At which share of Br replaced by Cl does Zn2PBr (P3m1) have a lattice parameter a of 3.9625 Å, within 0.0010 Å? To find out, we run PBE+D3(BJ) calculations in VASP 6.6.1 at several settings. Calculations are available only at 0, 33.3, 66.7 and 100 %, so the answer has to be chosen from among these settings.

Starting at 33.3 %, the result is 3.9720 Å. This is too high, and with a single run it is not clear which way to go, so a second run is made at 100 %. It gives 3.9554 Å. On a straight line through the last two points, the target lies at about 71 %. The closest setting we can use is 66.7 %, and there the result is 3.9629 Å. With this result inside the tolerance, the search is finished.